Calculations with RPBE in Quantum ESPRESSO 7.5 are performed on one candidate at a time to find which of 10 crystals that contain indium has a volume per atom of 16.7 Å³, within 0.7 Å³.

Known values of the mean atomic mass for the candidates are collected in the following table.

| candidate | structure | mean atomic mass (u) |
|---|---|---|
| AlInB2N4 | P3m1 | 27 |
| GaInN2 | P-4m2 | 53 |
| InAs | zinc blende | 95 |
| In2CdO4 | spinel | 58 |
| GaInN2 | P3m1 | 53 |
| ScInN2 | P4/mmm | 47 |
| AlGaInN3 | P3m1 | 42 |
| AlGaInSb3 | P3m1 | 96 |
| Al2Ga3InN6 | P31m | 38 |
| In4PN3 | P-43m | 67 |

In earlier results for crystals that contain indium, crystals with a higher mean atomic mass were mostly found to have a larger volume per atom, and this was taken into account in choosing the next candidate.

1. The search is begun with Al2Ga3InN6, giving 12.2 Å³.
2. The result lies below the target. Accordingly, GaInN2 (P-4m2), whose mean atomic mass of 53 u is higher, is calculated next and gives 14.1 Å³.
3. Linear estimation based on the previous two results points to a mean atomic mass of about 74 u. Accordingly, In4PN3, with 67 u, is calculated next, giving 18.6 Å³.
4. A linear estimate from the two most recent results suggests a mean atomic mass of roughly 61 u. The closest candidate left is In2CdO4, at 58 u, which yields 14.8 Å³.

No further crystal was identified. From the results obtained so far and the rule used to guide the search, the desired crystal is expected to have a mean atomic mass between 58 u and 67 u, yet none of the remaining candidates falls in this interval. The closest value was found for In2CdO4, at 14.8 Å³.